The aim is to find, among 12 crystals that contain silver, one with a minimum optical phonon frequency of 98.8 cm⁻¹ (tolerance 3.0 cm⁻¹). Each candidate is calculated in turn with PBEsol in Quantum ESPRESSO 7.5. For reference, here is the bulk modulus of every candidate, taken from earlier calculations:

```
candidate	structure	bulk modulus (GPa)
LiAg2Si	Heusler	94.5
ScAlAg2	Heusler	107.9
AgI	wurtzite	34.3
MgAgPdSn	F-43m	103.6
NaAg2	cubic Laves	58.2
Ag3BrCl2	I4/mmm	55.3
LaAgF4	R-3m	61.4
HfInAg2	Heusler	125.1
Li2AlAg	F-43m	56.9
ScAgS2	R-3m	86.0
NaAgCl2	P4/mmm	40.7
Al2CuAg	P2/m	113.9
```

Previous results for crystals that contain silver say that a higher bulk modulus mostly means a higher minimum optical phonon frequency, at least within this group. The search relies on that.

Starting with AgI, the minimum optical phonon frequency comes out as 20.8 cm⁻¹.

Since the value is too low, a higher bulk modulus is needed. ScAgS2, with 86.0 GPa, gives 46.9 cm⁻¹.

Too low, so next a crystal with a higher bulk modulus: HfInAg2 (125.1 GPa), which gives 111.6 cm⁻¹.

Linear estimate from the last two points: bulk modulus about 117.4 GPa. Nearest candidate left: Al2CuAg at 113.9 GPa. Result: 104.4 cm⁻¹.

From a straight-line estimate the target should lie at a bulk modulus of about 105.2 GPa. Next is MgAgPdSn (103.6 GPa), giving 85.8 cm⁻¹.

Fitting a line through the last two results gives a bulk modulus of roughly 110.8 GPa. Of the remaining crystals, ScAlAg2 comes closest with 107.9 GPa, and gives 99.0 cm⁻¹.

This crystal meets the target within the tolerance. Total: six runs.